A band gap target and a screen of crystals that contain magnesium

The question is which of 9 crystals that contain magnesium has a band gap of 7.1 eV, within 0.1 eV. The band gap is calculated with PBEsol+D3(BJ) in GPAW, one candidate at a time. All calculations start from structures already relaxed with r2SCAN.

Each candidate's mean atomic mass is already available and listed here.

```
candidate	structure	mean atomic mass (u)
MgHg2Te2S	P3m1	118.8
Mg3SbAs	Cmme	53.9
Mg2TeSe	I-42d	63.8
MgCu2GeSe4	I-42m	67.5
MgS	P6_3mc	28.2
MgZn3O4	Pc	35.6
NaMgF3	Pnma	20.9
MgCd2Hg3S6	Cm	86.9
MgHg4S5	I-4	98.7
```

Among crystals that contain magnesium, a higher mean atomic mass mostly goes with a smaller band gap, at least in earlier results. That is a useful guide here.

A first run on Mg3SbAs yields 0.0 eV. The value falls short, so the choice falls on MgS, which has a lower mean atomic mass of 28.2 u. It gives 3.3 eV. With the last result too low, NaMgF3 follows (mean atomic mass 20.9 u, which is lower), and it gives 7.1 eV. It falls within the tolerance, so the crystal has been found.